This search looks for the biaxial strain in the (0001) plane at which the electronic permittivity of LaCl3 (P6_3/m) equals 3.95, to within 0.01. All runs are done with PBEsol in VASP 6.6.1. The search is limited to the settings -2.4, -1.6, -0.8 and 0 %, since runs are possible there and nowhere else.

Starting at 0 %, the calculation gives 3.92. The first run used a setting at one end of the range, and its result was too low. Only settings on one side of it remain. The next run uses −1.6 % and gives 3.99. A linear estimate from the last two runs points to about −0.69 %. The closest setting on offer is −0.8 %. It gives 3.95. This is within the tolerance. The search is complete.